### Matching a target volume per atom within a set of crystals of space group C2/m that contain arsenic

In this exercise, we search 10 crystals of space group C2/m that contain arsenic for one with a volume per atom of 17.8 Å³, to within 0.5 Å³. Each candidate is calculated separately with LDA in CP2K. Before starting, here is the mean atomic mass of every candidate:

| candidate | mean atomic mass (u) |
|---|---|
| Sb4As3I3 | 109.25 |
| MoAs2 | 81.93 |
| Sb2As2Te3Se3 | 101.31 |
| As2Te2Se | 96.80 |
| CsYNi4As4 | 75.63 |
| As2Te3 | 106.53 |
| BiAsTe3 | 133.34 |
| Sb2AsPF | 73.68 |
| InAs | 94.87 |
| AlBAs2 | 46.91 |

Earlier results tell us something useful here: among crystals of space group C2/m that contain arsenic, the volume per atom is mostly larger when the mean atomic mass is higher. The choice of candidates follows this trend. First we calculate Sb2AsPF and obtain 21.2 Å³. Since we are above the target, we move to a lower mean atomic mass and try AlBAs2, with a mean atomic mass of 46.91 u. This gives 17.6 Å³. That is close enough to the target of 17.8 Å³, so the search ends with this crystal after two runs.